To find a crystal among 11 crystals of four elements whose Young's modulus is 43.29 GPa, within 10.00 GPa, we run PET-OMAD-S calculations in UPET for one candidate at a time. Earlier calculations provide the volume per atom of each candidate, and we list these values here.

| candidate | volume per atom (Å³) |
|---|---|
| TiWMo2Si8 (I-4m2) | 13.412 |
| YAg2PS4 (C2/m) | 18.473 |
| NaTlSb2Te4 (C2/m) | 31.692 |
| W2SiGeO8 (Pmmm) | 10.042 |
| LaAg2PS4 (C2/m) | 19.169 |
| ZnInPTe (R3m) | 26.651 |
| HfTaVC3 (Imm2) | 10.668 |
| K2TaVO6 (Fm-3m) | 11.677 |
| MgZn3W4N8 (C2/m) | 9.760 |
| TiNb3Si2C6 (P3m1) | 12.625 |
| ZnCd4Se4S (Cm) | 26.115 |

For crystals of four elements, a larger volume per atom mostly goes with a lower Young's modulus, as earlier results show. We use this to choose among the candidates.

We begin with LaAg2PS4, which gives 65.81 GPa. The value lies above the target, so the next candidate should have a larger volume per atom. We choose ZnCd4Se4S (26.115 Å³) and obtain 47.27 GPa. It matches the target of 43.29 GPa, and the search stops with this crystal.